Density of HfS2 (CdI2 type) and the share of Hf replaced by Zr required for a given value

Calculations with r2SCAN+D3(BJ) in VASP 6.6.1 are carried out at several values of the share of Hf replaced by Zr until the density of HfS2 (CdI2 type) lies within 0.10 g/cm³ of 5.26 g/cm³. Results can be obtained at 0, 33.3, 66.7 and 100 % and at no other setting.

The initial run is made at 100 % and gives 3.79 g/cm³.
The search began at the end of the range. That first value was too low. So the remaining settings all lie on one side. Next comes 66.7 %, which gives 4.53 g/cm³.
A linear estimate from the last two results places the target near 34 %. The closest setting that can be used is 33.3 %, which yields 5.29 g/cm³.
This falls within the tolerance of the target, so the search ends.